Search for the share of B replaced by Al that gives BN (single layer) the wanted band gap

The aim is to find the share of B replaced by Al at which BN (single layer) has a band gap of 4.606 eV (within 0.090 eV), using PBE+D3(BJ) calculations carried out with ABINIT. Structural relaxation had been carried out separately with PBEsol, prior to the calculations reported here. Only the settings 0, 25, 50, 75 and 100 % were accessible in the calculations.

The search begins at 75 %, where the result is 2.940 eV. Because the value is too low and one point alone gives no direction, the next run is placed at 25 %. It yields 4.084 eV. From a straight line through the two most recent results, the target should be met at roughly 2 %. At 0 %, the nearest available setting, the result is 4.668 eV. The result meets the target of 4.606 eV within the tolerance, which ends the search.